The question here is which of 12 crystals of three elements has a volume per atom of 14.721 Å³, within 0.600 Å³, with the volume per atom calculated for one candidate at a time at the PBE level in VASP. Listed below is the known mean atomic mass of each candidate crystal.

| candidate | structure | mean atomic mass (u) |
|---|---|---|
| Be3HgO4 | Amm2 | 36 |
| CrCuS2 | R3m | 45 |
| Nb8Mn2Cu5 | P4_2/mnm | 78 |
| Cr5Tl2Sn | F222 | 98 |
| BaSnS3 | P6_3/mmc | 70 |
| Hf2PdH2 | I4/mmm | 93 |
| ErNi4Ge12 | Im-3 | 75 |
| Al3CoCu | P3m1 | 41 |
| CaZnO2 | P3m1 | 34 |
| NbCr2Si6 | C222 | 41 |
| Y3Ga9Pt2 | Immm | 92 |
| Cd3SnTe4 | Imma | 121 |

The choice of candidates was guided by earlier results for crystals of three elements, in which a higher mean atomic mass is mostly accompanied by a larger volume per atom. Beginning with Cd3SnTe4, one obtains a volume per atom of 29.595 Å³. As the result exceeds the target, the search turns to a crystal with a lower mean atomic mass, namely CrCuS2 (45 u), and obtains 16.482 Å³. Too high a result leads next to Be3HgO4, whose mean atomic mass of 36 u is lower, and the calculation gives 10.123 Å³. The value lies below the target, which points to a candidate whose mean atomic mass is higher. For Al3CoCu, with 41 u, the result is 14.252 Å³. This crystal is therefore the one that was sought, and the search ended there.